## A computational search of crystals of two elements for a specified band gap

The band gap is to be calculated, candidate by candidate, for 15 crystals of two elements until one matches 1.42 eV within 0.20 eV. All runs use revPBE+D3(BJ) in CP2K 2026.2. The structures used here were obtained from an earlier relaxation with PBE.

The mean atomic mass of each candidate is already known and listed below.

| candidate | mean atomic mass (u) |
|---|---|
| AlH3 (R-3c) | 8 |
| CdTe (wurtzite) | 120 |
| AgSe (zinc blende) | 93 |
| CuO (P4_2/mmc) | 40 |
| Na2Te (antifluorite) | 58 |
| Si3P4 (I-43d) | 30 |
| InAs (zinc blende) | 95 |
| Ba2Si (Pnma) | 101 |
| GaP (wurtzite) | 50 |
| SiSn (R3m) | 73 |
| GeC (wurtzite) | 42 |
| Si3N4 (P6_3/m) | 20 |
| SiO2 (C2) | 20 |
| AlP (wurtzite) | 29 |
| Si3N4 (P31c) | 20 |

Guided by earlier results for crystals of two elements, in which the band gap is mostly smaller where the mean atomic mass is higher, the search proceeds accordingly.

The search begins with Ba2Si. Its calculated band gap is 0.00 eV.

This is too low, so a crystal with a lower mean atomic mass follows: SiSn, with 73 u. It gives 0.00 eV.

To raise the result, the search moves to a lower mean atomic mass with GaP (50 u), which gives 1.34 eV.

This is the crystal sought, and the search ends after three runs.